## Screening crystals with the fluorite structure for a chosen volume per atom

In this example we search 17 crystals with the fluorite structure for a volume per atom of 18.0 Å³, allowing 0.6 Å³, and we calculate the volume per atom of one candidate at a time with SevenNet-l3i5 in SevenNet 0.13.0. The mean atomic mass of each candidate is known beforehand and is listed below.

```
candidate  mean atomic mass (u)
LuH2                         59
ZrH2                         31
MnSi2                        37
TiH2                         17
LaH2                         47
SrH2                         30
RhMo2                        98
ZrS2                         52
CO2                          15
CaH2                         14
VO2                          28
IrSn2                       143
HfSe2                       112
NbAl2                        49
NiCu2                        62
TiSi2                        35
SnF2                         52
```

For crystals with the fluorite structure, earlier results suggest that the mean atomic mass and the volume per atom tend to rise together: a higher mean atomic mass mostly comes with a larger volume per atom. This helps us choose among the candidates. We start with CO2, whose volume per atom comes out as 7.4 Å³. Since the value is too low, the search turns to a higher mean atomic mass, choosing RhMo2 (98 u). It gives 17.9 Å³. The result lies close enough to the target of 18.0 Å³, and this crystal is therefore the one sought.